This section identifies which of 9 crystals of space group Immm reaches a volume per atom of 10.73 Å³ to within 0.70 Å³. Each candidate is calculated in turn with PBEsol in VASP 6.6.1.

The table below gives the known mean atomic mass for every candidate.

\begin{tabular}{lr}
\hline
candidate & mean atomic mass (u) \\
\hline
BaGdSi4 & 67.8 \\
Sc4AlN5 & 27.7 \\
CrGe2Se3 & 72.4 \\
Ti2NbWO8 & 41.7 \\
Rb2PtTe2 & 124.2 \\
SnPb2TeS2 & 120.8 \\
ZrTi2O6 & 31.4 \\
V2NiSi6 & 36.6 \\
CuAg3Sn2 & 104.1 \\
\hline
\end{tabular}

Earlier results for crystals of space group Immm show that those with a higher mean atomic mass mostly have a larger volume per atom. This guides the choice of candidates.

CuAg3Sn2 is calculated first and gives a volume per atom of 18.83 Å³.

Since the result exceeds the target, the next candidate has a lower mean atomic mass. This is BaGdSi4 (67.8 u), which gives 21.75 Å³.

With BaGdSi4, the result departs further from the target, contrary to expectation. Factors other than the mean atomic mass therefore matter, and we continue. To lower the result, we select Sc4AlN5, with a lower mean atomic mass of 27.7 u. Its value is 10.67 Å³.

This crystal meets the target, and no further candidates are examined.